Here we search for the pressure that gives Al4Te2SeS (P3m1) a density of 3.95 g/cm³, to within 0.03 g/cm³. The calculations are done with PBE+D3(BJ), using the unnamed plane-wave code. We cannot choose any setting we like here. The only ones we can run are 0, 2, 4 and 8 GPa.

As a starting point we choose 8 GPa, and the calculation gives 4.36 g/cm³.

The value so far is too high. We know that pressure raises the density, so the next setting should lie on the side this points to. We try 4 GPa, which gives 4.09 g/cm³.

If we draw a straight line through the last two results, it meets the target at roughly 1.9 GPa. We take the closest available setting, 2 GPa, and get 3.93 g/cm³.

We have reached 3.95 g/cm³ within the tolerance, and the search ends here.